Using PBEsol in Quantum ESPRESSO, we calculate the maximum zone-centre phonon frequency without LO shift of 12 crystals of space group P-4m2 one at a time until one comes to 574.67 cm⁻¹, within 20.00 cm⁻¹.

We already have the bulk modulus for each candidate from previous calculations:

| candidate | bulk modulus (GPa) |
|---|---|
| Na2MgZnAs2 | 39 |
| YScN2 | 132 |
| ScGa5N6 | 180 |
| ScAl2Ga3N6 | 184 |
| In2SbAs | 49 |
| Cd2TeS | 50 |
| GaInN2 | 158 |
| TiSi3C4 | 205 |
| SiGe2Pb | 56 |
| ScIn5N6 | 138 |
| GaBAs2 | 97 |
| Zn2TeSe | 57 |

In earlier results for crystals of space group P-4m2, candidates with a higher bulk modulus have mostly had a higher maximum zone-centre phonon frequency without LO shift, which points the search in a useful direction. We start with SiGe2Pb, whose maximum zone-centre phonon frequency without LO shift comes out as 347.76 cm⁻¹. To bring the value up, we pick YScN2, whose bulk modulus of 132 GPa is higher. This yields 577.71 cm⁻¹. So this crystal is the answer, matching 574.67 cm⁻¹ closely enough.